# Worked example: the thickness of a film with (11-20) faces at which Ga2In2AsN3 (R3m) reaches a given minimum direct gap

Worked exercise: using HSE06 in the unnamed code, determine the thickness of a film with (11-20) faces for which the minimum direct gap of Ga2In2AsN3 (R3m) equals 1.0 eV to within 0.1 eV. It should be borne in mind that the atomic positions and cell shapes come from a prior relaxation with r2SCAN. The calculations can be carried out only at the following settings: 3.5, 5.3, 7.1 and 8.9 Å.

We begin at 5.3 Å and obtain 1.3 eV. This is too high, and a single run cannot tell us which way to go, so a second run is made at 3.5 Å. It gives 2.7 eV. The direction was wrong, so 8.9 Å, on the opposite side, comes next, giving 0.5 eV. With the target bracketed by 5.3 Å and 8.9 Å, the next trial is at 7.1 Å, which returns 1.0 eV. We are within the tolerance, so the search is complete.